At which biaxial strain in the (0001) plane does the volume per atom of Hf2TiSe5S (P3m1) reach 23.807 Å³? A deviation of 0.030 Å³ is allowed. The runs use rev-vdW-DF2 in VASP. The settings at which a calculation may be performed are restricted to 0, +0.5, +1 and +1.5 %.

The first result is 23.471 Å³. It comes from the run at +0.5 %.

So far the result was too low. It is known that stretching a crystal usually gives it more volume. That pointed to +1 % as the next setting. The run gave 23.644 Å³.

A linear estimate from the last two runs points to about +1.47 %. The run at +1.5 % is the nearest possible. Its value is 23.807 Å³.

The value is close enough to the target. No further runs are needed.

The table shows each run in turn. The first row is the first run made.

| strain (%) | volume per atom (Å³) |
|---|---|
| 0.5 | 23.471 |
| 1 | 23.644 |
| 1.5 | 23.807 |